Target mean nearest-neighbour distance for W2SnS6 (P3m1) and the shear strain between [1-100] and [11-20] that gets there

Runs with LDA in SIESTA are used to pin down the shear strain between [1-100] and [11-20] at which the mean nearest-neighbour distance of W2SnS6 (P3m1) equals 2.4352 Å, to within 0.0010 Å. We can run at 0, +2.25, +4.5 and +6.75 % and at no other settings.

At +2.25 % the calculation returns 2.4506 Å. Too high so far. A second run at +6.75 % is needed to see which way to move. Result: 2.4359 Å. Inside the tolerance, so no further runs are needed. Two runs in all.